# Finding the pressure that gives TiTaMo6 (P4/mmm) the lattice parameter a we want

We want to find the pressure at which TiTaMo6 (P4/mmm) has a lattice parameter a of 4.4661 Å, give or take 0.0020 Å. To get there, we run rSCAN in VASP. We can only run it at 0, 1.5, 3 and 6 GPa, so those are the settings to pick from.

First try: 0 GPa, which gives 4.4759 Å. We know that pressure usually shortens the lattice parameters. With the current value too high, the sensible next step is 1.5 GPa, and that gives 4.4672 Å. This result meets the target within the tolerance, and with two runs made, we're finished.